## Crystals that contain silicon: search by mean nearest-neighbour distance

This page follows a search among 12 crystals that contain silicon for a mean nearest-neighbour distance of 2.356 Å, within 0.030 Å. Each candidate gets its own r2SCAN+rVV10 calculation in the unnamed code.

Below, each candidate comes with its known mean atomic mass.

```
candidate   structure  mean atomic mass (u)
NbSi2          I4/mmm                 49.69
ZrHfSi2SeS       P4mm                 72.82
ZrSiC2             Cm                 35.83
HfSi2GeO8        Pmm2                 36.27
NiPdSi4          R-3m                 46.24
ZrNi6Si4        P-6m2                 50.52
Ni3IrSi4           Pm                 60.08
Cr2SiGeSe6         R3                 67.85
SiO2        CdI2 type                 20.03
NbSi5C6          P3m1                 25.45
TiSi             Cmmm                 37.98
HfSiGe           F222                 93.07
```

Earlier results for crystals that contain silicon suggest a rule of thumb. If the mean atomic mass is higher, the mean nearest-neighbour distance is mostly larger as well, and this steers the search.

We start with NbSi5C6, which gives 1.905 Å. The value falls short, and ZrNi6Si4 (mean atomic mass 50.52 u, which is higher) comes next, giving 2.298 Å. This is too low, so we move to a crystal with a higher mean atomic mass: Ni3IrSi4, with 60.08 u. It gives 2.299 Å. The result is too low. Next comes Cr2SiGeSe6, whose mean atomic mass is higher at 67.85 u, and it yields 2.368 Å. This is the crystal we look for, and no further candidates are needed.